**Searching crystals that contain silicon for a chosen elastic constant C12**

There are 14 crystals that contain silicon to choose from. We want one whose elastic constant C12 is 47.5 GPa, to within 3.0 GPa. The elastic constant C12 is calculated for each candidate in turn, with UPET 0.3.1 at the PET-OMAD-S level.

For each candidate, the formation energy is known from earlier calculations. The table lists these values.

```
candidate    structure  formation energy (eV/atom)
Si7Sn5            P3m1                       0.167
MgSiN2            P3m1                      -0.956
CaRh2Si2        I4/mmm                      -1.022
Si13Ge              R3                       0.002
SiGe2C           P-4m2                       0.455
Zr2Ta3Si2C3        R3m                      -0.678
VSi5C6           P-4m2                      -0.136
MoSiC2           P-4m2                       0.249
Ti2Ta3Si2C3        R3m                      -0.691
TaPt6SiGe          P-6                      -0.483
BSi2Sb           I-42d                       0.112
MgSiAs2           P3m1                      -0.121
Si7Sn3             R3m                       0.125
SiP2              Pa-3                      -0.198
```

The choice is guided by earlier results for crystals that contain silicon. They show that a higher formation energy mostly comes with a lower elastic constant C12.

1. The first candidate is Si13Ge. Its elastic constant C12 comes out as 53.9 GPa.
2. Above target. The next choice is BSi2Sb, with a higher formation energy of 0.112 eV/atom. Its result is 54.5 GPa.
3. The result for BSi2Sb moved away from the target, against the rule of thumb. So the formation energy is not all that matters. Since the value is too high, we look for a higher formation energy. Si7Sn5 has 0.167 eV/atom. It gives 39.3 GPa.
4. The result is below the target. The next candidate should have a lower formation energy. We take Si7Sn3, whose formation energy is 0.125 eV/atom, and get 45.4 GPa.

The result is close enough to the target. So this crystal is the one we wanted.